# Target minimum direct gap of Al2InN3 (Cc): search over biaxial strain in the (010) plane

Sought: the biaxial strain in the (010) plane that gives Al2InN3 (Cc) a minimum direct gap of 1.95 eV, within 0.01 eV. All runs were made with PBEsol in VASP 6.6.1. No settings other than -1.5, -0.75, 0, +0.75 and +1.5 % were considered in the calculations.

A first run is made at 0 %. It gives 2.03 eV. This is too high, and the direction cannot be told from one run, so a second run is made at +0.75 %, giving 2.00 eV. By a linear estimate from the last two runs, the target lies at about +2.00 %. The run is made at the nearest available setting, +1.5 %, and gives 1.96 eV. This value lies within the tolerance, so the search was concluded after three runs.